# Biaxial strain in the (001) plane needed for a given mean nearest-neighbour distance in HfTi3O8 (Immm)

The question here is at which biaxial strain in the (001) plane the mean nearest-neighbour distance of HfTi3O8 (Immm) reaches 1.9775 Å, within 0.0020 Å. It is answered with r2SCAN calculations in VASP 6.6.1. Calculations for this entry are available only at 0, +1.2, +2.4 and +3.6 %.

The first run, at 0 %, gives 1.9646 Å.

Given that stretching a crystal usually moves its atoms apart, a result that is too low calls for a move toward +2.4 %. The run there gives 1.9902 Å.

A linear estimate from the last two results puts the target near +1.2 %, so the next run is at +1.2 %, the closest setting available, and gives 1.9773 Å.

With this the result falls inside the tolerance, so no further runs are needed.

For reference, every run mentioned so far appears below, in the sequence in which it was performed.

```
strain (%)  mean nearest-neighbour distance (Å)
0                                        1.9646
2.4                                      1.9902
1.2                                      1.9773
```